**Screening films with (100) faces by minimum direct gap**

Among 10 films with (100) faces, one with a minimum direct gap of 1.6 eV is sought, within 0.1 eV. The candidates are calculated one by one with PBEsol in GPAW.

Earlier calculations give the mean nearest-neighbour distance for every candidate. They are listed here.

| candidate | crystal structure | film | mean nearest-neighbour distance (Å) |
|---|---|---|---|
| CsCNO(100) | Pnma | 7.8 Å | 1.656 |
| Al2In3As5(100) | Imm2 | 4.2 Å | 2.483 |
| RbLiSe(100) | P4/nmm | 16.0 Å | 2.830 |
| SnPb2TeSe2(100) | Imm2 | 8.7 Å | 2.840 |
| GePbSeS(100) | Pmn2_1 | 4.0 Å | 2.640 |
| NbVBi2O8(100) | I-4m2 | 7.4 Å | 1.849 |
| Sr2HfTiO6(100) | I4/m | 8.4 Å | 2.042 |
| BaCu2S2(100) | I4/mmm | 3.9 Å | 2.351 |
| Zn2GeSn2O8(100) | C2/m | 10.4 Å | 1.937 |
| BPS4(100) | I-4 | 13.2 Å | 1.940 |

Candidates are chosen with one trend in mind. In earlier results for films with (100) faces, those with a larger mean nearest-neighbour distance mostly show a smaller minimum direct gap.

The search starts with Sr2HfTiO6(100). The result is 3.0 eV. The value exceeds the target. The search moves to a larger mean nearest-neighbour distance. Al2In3As5(100) has 2.483 Å and gives 1.6 eV. This crystal reaches 1.6 eV within the tolerance. The search stops here.